Which of these 12 crystals of space group R3m that contain sulfur has a band gap of 0.831 eV, within 0.050 eV? The band gap is calculated for one candidate at a time with PBEsol in Quantum ESPRESSO. For reference, the table below gives the formation energy of the candidates, taken from earlier calculations.

```
candidate,formation energy (eV/atom)
Cd3PbS4,-0.530
Mg2Cd2HgS5,-0.850
Zn3Hg5Se7S,-0.342
TaCu3SeS3,-0.595
YInSeS,-1.351
GePbSeS,-0.380
Cd5Te4S,-0.390
Hg5Se2S3,-0.177
CaMnS2,-1.118
MnZnSeS,-0.408
MnZnS2,-0.617
Zn2Cd3Se2S3,-0.647
```

We can use a trend seen before in crystals of space group R3m that contain sulfur: a higher formation energy mostly comes with a smaller band gap. It points to the next candidate. We start with MnZnSeS and get 0.000 eV. That is below the target. A crystal with a lower formation energy should help, so CaMnS2 (−1.118 eV/atom) is next, giving 0.816 eV. This is the one. No further candidates are needed.